### Net spin moment per atom of Fe (bcc) as a function of thickness of a film with (111) faces

Using VASP with PBEsol, we search for the thickness of a film with (111) faces that brings the net spin moment per atom of Fe (bcc) to 2.71 μB within 0.01 μB. All crystal structures had been relaxed with PBE prior to these calculations. The accessible settings are restricted to 4.9, 6.5, 8.2 and 9.8 Å.

The run at 6.5 Å returns 2.61 μB. Too low, but the trend is not yet known. A second run at 8.2 Å yields 2.52 μB. Reversing direction to 4.9 Å yields 2.71 μB. This satisfies the tolerance, and the search is complete after three runs.